Searching films with (10-11) faces that contain oxygen for a target electron affinity

This search looks among 13 films with (10-11) faces that contain oxygen for one whose electron affinity equals 3.9 eV, within 0.1 eV. Candidates are calculated one after the other with r2SCAN in the unnamed plane-wave code.

Earlier calculations provide the band gap for every candidate, as shown in the following table.

| candidate | crystal structure | film | band gap (eV) |
|---|---|---|---|
| Sc2O3(10-11) | P-3m1 | 10.3 Å | 1.849 |
| ZrGe2O6(10-11) | P-31m | 12.4 Å | 3.757 |
| TiFeO3(10-11) | R-3 | 8.3 Å | 0.202 |
| LiNbO3(10-11) | – | 9 Å, O at the surface | 4.150 |
| Li2Nb2SeO5(10-11) | – | 9 Å, Se at the surface | 2.451 |
| Ag6TeO6(10-11) | R-3 | 10.0 Å | 0.452 |
| SrTa2O6(10-11) | P-31m | 10.4 Å | 4.850 |
| CoAs2O6(10-11) | P-31m | 9.1 Å | 1.508 |
| TiZnO3(10-11) | R-3 | 12.5 Å | 3.255 |
| KSbO3(10-11) | R-3 | 9.1 Å | 3.176 |
| Sc6TeO12(10-11) | R-3 | 11.8 Å | 3.509 |
| ZnGeO3(10-11) | R-3 | 4.1 Å | 2.837 |
| ScInO3(10-11) | R-3 | 13.2 Å | 2.839 |

Earlier results for films with (10-11) faces that contain oxygen show that those with a larger band gap mostly have a smaller electron affinity. The next candidate is chosen with this in mind. The first calculation is for LiNbO3(10-11). Its electron affinity comes out as 3.5 eV. Because the value is too low, the search turns to ZrGe2O6(10-11), which has a smaller band gap (3.757 eV). The calculation gives 3.6 eV. The last two results, joined by a straight line, meet the target at a band gap of about 2.578 eV. Of the remaining crystals, Li2Nb2SeO5(10-11) (2.451 eV) is closest. It gives 4.5 eV. By a straight line through the two latest results, the target lies near a band gap of 3.322 eV. So next is TiZnO3(10-11), at 3.255 eV: 3.7 eV. From the last two points, a straight line predicts a band gap of roughly 3.054 eV. The nearest remaining crystal is KSbO3(10-11), with 3.176 eV. It yields 1.7 eV. Contrary to the rule of thumb, KSbO3(10-11) lies further from the target than the previous candidate. This shows that the band gap is not the only factor, and the search goes on. To bring the value up, the next candidate should have a smaller band gap. The choice is ZnGeO3(10-11), at 2.837 eV, which gives 3.9 eV. This crystal is the one that was looked for, so the search ends here.